Sought is the pressure at which Ni2Cu3Pd4Sn3 (P3m1) has a volume per atom of 14.44 Å³, within 0.03 Å³. Calculations with r2SCAN in VASP are used. Calculations can be carried out only at 0, 2, 4 and 6 GPa.

Starting at 0 GPa, the result is 14.77 Å³. It is known that pressure lowers the volume per atom. With the current value too high, 4 GPa was therefore chosen next, and 14.42 Å³ was obtained. The target of 14.44 Å³ is thus met within the tolerance, and the search is concluded after two runs.